At which biaxial strain in the (001) plane does the minimum direct gap of NaF (rock salt) reach 6.28 eV, within 0.01 eV? We answer this with a series of PBEsol calculations in Quantum ESPRESSO. Only the settings -1.6, -0.8, 0, +0.8 and +1.6 % were available for the calculations, and any answer must be drawn from them.

Starting at -0.8 %, the calculation returns 6.31 eV. The value is too high. Because one run cannot indicate the direction, a second one at +0.8 % is needed, and it gives 6.18 eV. The results at -0.8 % and +0.8 % enclose the target, so 0 %, between them, is tried next. It yields 6.24 eV. The search ended without a match. The target of 6.28 eV lies between the results for -0.8 % and 0 %, which are adjacent among the available settings, yet both miss it by more than the tolerance. The nearest result is 6.31 eV, for -0.8 %, and linear interpolation places the target at about -0.46 %.